This entry determines the strain along the line at right angles to a shortest lattice vector under uniaxial stress at which In4TeSeS2 (single layer) attains a band gap of 2.53 eV, within a tolerance of 0.02 eV. The calculations use GLLB-SC and were run in GPAW 26.7.0. Structural relaxation preceded these calculations and was carried out with r2SCAN. It should be understood that results can be obtained solely at -2, -1, 0, +1 and +2 %.

The search begins at 0 %, where the value obtained is 2.39 eV. The value falls short of the target. One run alone does not indicate the direction of change, so a further run follows at −1 %, giving 2.46 eV. A linear estimate from the last two results places the target near −2.0 %. The run is therefore made at −2 %, the closest setting available, and yields 2.53 eV. It agrees with the target of 2.53 eV within the tolerance, which concludes the search.